The question here is at which share of Ni replaced by Rh the density of AlNi2Cu (Pmm2) reaches 7.401 g/cm³, within 0.080 g/cm³. We answer it with PET-OMat-S calculations in UPET 0.3.1. Only a fixed set of settings is available for runs, namely 0, 25, 50, 75 and 100 %.

The first result, at 75 %, is 8.686 g/cm³.

That is too high, and from one run we cannot tell which way to go, so the second run is at 25 %. It gives 7.841 g/cm³.

That moved in the right direction, just not far enough. The next run is at 0 %, with a result of 7.395 g/cm³.

This falls inside the tolerance, so the search is finished.

Below is the complete run log for this search, in the order the runs were made.

| share replaced (%) | density (g/cm³) |
|---|---|
| 75 | 8.686 |
| 25 | 7.841 |
| 0 | 7.395 |